At which pressure does AlB3N4 (Imm2) attain a minimum direct gap of 3.15 eV, to within 0.01 eV? This was determined from r2SCAN+rVV10 calculations performed with VASP. Calculations are available only at the following settings: 0, 1, 2 and 4 GPa.

The first setting, 0 GPa, gives a value of 3.31 eV. The first run used the extreme setting and returned a value that was too high. This left settings on a single side of it, of which 1 GPa was tried next. The result was 3.26 eV. From a linear estimate based on the last two runs, the target should be reached near 3.2 GPa. The run at 4 GPa, the nearest available setting, gives 3.15 eV. With the target of 3.15 eV reproduced within the tolerance, the search is complete.